Calculations with PBEsol, run in VASP, are used to locate the strain along [001] under uniaxial stress at which the minimum direct gap of SrTe (rock salt) comes to 2.226 eV, with a tolerance of 0.005 eV. Calculations are available at -3, -2, -1 and 0 % and at no other settings.

At 0 %, the starting point, the result is 2.317 eV. The first run was placed at one end of the range of settings, and its result came out too high. Only settings on one side are left to try, so the search moves to -1 %, which gives 2.286 eV.

A linear estimate from the last two results puts the target near -2.9 %. The closest setting that can be used is -3 %, where the result is 2.223 eV. That is close enough to the target of 2.226 eV, so no further run is needed.

The complete sequence of runs, as carried out, is summarised in the following table.

```
strain (%)  minimum direct gap (eV)
0                             2.317
-1                            2.286
-3                            2.223
```